For SiO2 (P4_12_12), we search for the thickness of a film with (001) faces that gives a band gap of 3.58 eV within 0.01 eV, using LDA in GPAW. We take the crystal structures from relaxations carried out with PBE. For this question, the data set offers runs at 7.1, 8.8, 10.6 and 12.4 Å and nowhere else.

We start at 10.6 Å and obtain 3.56 eV.

Since the value is too low and one run gives no direction, the next run goes to 7.1 Å. It returns 3.46 eV.

We reverse the direction and run at 12.4 Å, which returns 3.58 eV.

This lies within the tolerance, so the search stops.